### Using the strain along [100] under uniaxial stress to bring the uniaxial stress of BaSrZr2O6 (Imm2) to a wanted value

Using VASP 6.6.1 and r2SCAN, we search for the strain along [100] under uniaxial stress at which BaSrZr2O6 (Imm2) reaches a uniaxial stress of 4.389 GPa within 0.500 GPa. Calculations are available only at the following settings: -2, -1, +1 and +2 %.

Starting at +1 %, the calculation yields 2.313 GPa. Recall that more stretching needs more tensile stress. The value so far being too low, the next run takes +2 %, and the result is 4.561 GPa. We have reached the target of 4.389 GPa within the tolerance, so we stop. Between the runs, an interpolation puts exactly 4.389 GPa at roughly +1.92 %.